Identification of a crystal with a target band gap among crystals that contain niobium

Calculations with HSE06 in VASP are used to search 9 crystals that contain niobium for one with a band gap of 1.76 eV, within 0.20 eV. Only one candidate is calculated at a time.

The following values of the volume per atom are available from earlier calculations.

```
candidate	structure	volume per atom (Å³)
NaNbO3	cubic perovskite	12.1
Nb6AlGa	Pm-3	17.0
Nb3Pt	Pm-3n	17.0
NbAlO4	P2_12_12	10.1
MgNbVO6	Cm	11.7
Nb4Co4SiGe3	P-43m	14.8
LiNbO3	R3c	10.5
Nb4Co4Si3Ge	P-43m	14.5
Rb2KNb3O9	P3m1	13.4
```

Among crystals that contain niobium, a larger volume per atom has mostly been found to go with a smaller band gap. The choice of candidates is guided accordingly.

The first candidate is LiNbO3, and its band gap is found to be 5.12 eV. The value lies above the target. A candidate with a larger volume per atom is therefore needed, and Nb4Co4Si3Ge, with 14.5 Å³, is calculated, giving 1.64 eV. The crystal sought has thus been found, after two runs.